I want to find which of 14 crystals that contain cadmium has a band gap of 0.708 eV, within 0.080 eV. I calculate the band gap for one candidate at a time with r2SCAN in VASP 6.6.1. The crystal structures had been relaxed with PBEsol before these calculations. Candidates with their mean atomic mass, known in advance:

```
candidate           mean atomic mass (u)
CdGe3S4 (R3m)                         57
KCdAs (P4/nmm)                        75
SrCd2As2 (P-3m1)                      92
MgZnCd2Hg2O6 (Cm)                     68
Zn4CdSe5 (I-4m2)                      77
CdHg2Te2Se (Imm2)                    141
CdCu (Amm2)                           88
Cd2SnO4 (Pbam)                        58
TiCdH2O4 (Pm)                         28
GaInCdO4 (R3m)                        52
Cd3PbS4 (Cmmm)                        84
ZnBe2CdO4 (Pm)                        32
Zn2Be3Cd2Se7 (R3m)                    67
Cd3SeS2 (P31m)                        80
```

Among crystals that contain cadmium, a higher mean atomic mass has mostly gone with a smaller band gap in earlier results, so I let that guide the choice. The first candidate is GaInCdO4, and its band gap comes out as 1.184 eV. Too high. I moved to Zn2Be3Cd2Se7, whose mean atomic mass is higher (67 u), and got 1.751 eV. The result for Zn2Be3Cd2Se7 moved away from the target, against the rule of thumb, so the mean atomic mass is not all that counts. To bring the value down I chose SrCd2As2, whose mean atomic mass of 92 u is higher. Its result is 0.780 eV. This is within tolerance, so the search ends here after three runs.